The question here is at which pressure the lattice parameter a of CsCu2Br3 (Cmcm) reaches 9.398 Å, within 0.020 Å. I answered it with PBEsol calculations in VASP 6.6.1. Keep in mind that we can run it at 0, 1, 2 and 3 GPa, and at no other setting.

I started at 0 GPa, which gave 10.377 Å. The value so far is too high. Since pressure usually shortens the lattice parameters, the next setting belongs on the side that corrects this, so I tried 1 GPa, which gives 9.450 Å.

Since the last step helped but didn't go far enough, I continued to 2 GPa. The result was 9.399 Å. That meets the target within the tolerance, so there was no need to go further. In all, the search used three runs.

The runs described so far are listed below in the order they were made.

<table>
<tr><th>pressure (GPa)</th><th>a (Å)</th></tr>
<tr><td>0</td><td>10.377</td></tr>
<tr><td>1</td><td>9.450</td></tr>
<tr><td>2</td><td>9.399</td></tr>
</table>